The goal is to find the biaxial strain in the (010) plane that gives Al4GaInN6 (Cm) a band gap of 2.40 eV, within 0.01 eV. Calculations with PBEsol in SIESTA are used for this. The structures used here come from an earlier relaxation with PBE. The calculations can only be done at -3, -2, -1 and 0 %.

The first run, at −2 %, gives 2.51 eV. The result is above the target. With only one run, the direction is not yet known. A second run at −3 % gives 2.52 eV. The last change took the value further from the target. The next setting, −1 %, lies in the opposite direction. It gives 2.48 eV. The last step was in the right direction. More of the same change is needed. The run at 0 % gives 2.40 eV. The target of 2.40 eV is met within the tolerance. The search took four runs.

Here are all the runs in the order they were carried out.

\begin{tabular}{lr}
\hline
strain (\%) & band gap (eV) \\
\hline
-2 & 2.51 \\
-3 & 2.52 \\
-1 & 2.48 \\
0 & 2.40 \\
\hline
\end{tabular}